We're looking among 10 films with (100) faces for one with an ionisation energy of 2.54 eV, to within 0.20 eV. We work through them one by one, using r2SCAN in the unnamed plane-wave code.

Earlier calculations give us the band gap for each candidate, listed here:

```
candidate,crystal structure,film,band gap (eV)
ScPO4(100),I-4,11.4 Å,3.371
KAlF4(100),–,"7 Å, F at the surface",7.467
Rb2SiI5Br(100),I4mm,15.8 Å,0.710
Sr3SiO(100),Pnma,3.5 Å,0.267
CuSbS2(100),Pnma,9.0 Å,0.381
CdHg2Se2S(100),Cmc2_1,6.4 Å,1.806
BiVO4(100),I4_1/amd,3.7 Å,3.679
V2O5(100),Pmmn,5.3 Å,2.823
Si3Sn(100),C2/m,"6.6 Å, H-capped",1.404
Sn2Te5(100),C2/m,5.8 Å,1.194
```

So to pick the next candidate, we lean on what earlier results show for films with (100) faces: those with a larger band gap mostly have a higher ionisation energy.

We begin with Rb2SiI5Br(100) and get an ionisation energy of 5.95 eV. The value being too high, the search turns to Sr3SiO(100), which has a smaller band gap (0.267 eV). Its calculated value is 2.51 eV. That's within the tolerance of the target, so we have found our crystal.